We search for the share of Ge replaced by Sn that gives Si3Ge3N8 (Cc) a band gap of 1.61 eV within 0.06 eV. The band gap is calculated with PBEsol in VASP 6.6.1. Only the settings 0, 33.3, 66.7, 83.3 and 100 % are available for calculation.

Starting at 66.7 %, the result is 1.97 eV.

Too high a value results. A second run at 33.3 % is made to find the direction and gives 2.73 eV.

A linear estimate from the last two runs places the target near 83 %. The run at 83.3 %, the nearest available setting, gives 1.71 eV.

The last step moved toward the target without reaching it. Going further, the run at 100 % gives 1.42 eV.

The results for 83.3 % and 100 % lie on either side of the target of 1.61 eV. These two settings are neighbours in the available set. Both results miss the tolerance. The nearer one belongs to 83.3 % and equals 1.71 eV. The target would be reached at about 89 % on a straight line between them.